# Solution: choosing the shear strain between [001] and [100] that gives SiGeO4 (Pmn2_1) its wanted mean nearest-neighbour distance

The task is to find the shear strain between [001] and [100] at which SiGeO4 (Pmn2_1) has a mean nearest-neighbour distance of 1.8101 Å, within 0.0009 Å. The runs use CHGNet 0.3.0 in the chgnet package. The setting must be one of 0, +1.5, +3 and +4.5 %, as no other runs are possible.

At +1.5 %, the first run gives 1.8231 Å.

The result lies above the target. To find the direction, a second run is made at +4.5 %: 1.8105 Å. The search therefore ends here, after two runs, with a result close enough to 1.8101 Å.